At which thickness of a film with (100) faces does the ionisation energy of Na2MgCl4 (Pbam) reach 6.752 eV, to within 0.005 eV? We answer this with PBEsol calculations in GPAW 26.7.0. The set of possible settings is limited to 6.9, 10.3, 13.7 and 17.2 Å.

Our first run is at 10.3 Å. It yields 6.766 eV. The value is above the target. Since one run gives no direction, we try 6.9 Å next, which gives 6.925 eV. Since the last step went the wrong way, we try 13.7 Å on the opposite side. It gives 6.751 eV. This meets the target of 6.752 eV within the tolerance, so no further runs are needed. In total the search took three runs.